Lattice parameter c of AlGa2InP4 (Amm2) as a function of share of Ga replaced by B

At which share of Ga replaced by B does the lattice parameter c of AlGa2InP4 (Amm2) reach 22.109 Å, within 0.030 Å? We answer this with PET-MAD-S 1.6 calculations in UPET 0.3.1. Calculations are available only at 0, 25, 50, 75 and 100 %.

The run at 75 % returns 21.789 Å. Too low, but the trend is not yet known. A second run at 25 % yields 22.102 Å. This meets the target of 22.109 Å within tolerance, ending the search after two runs.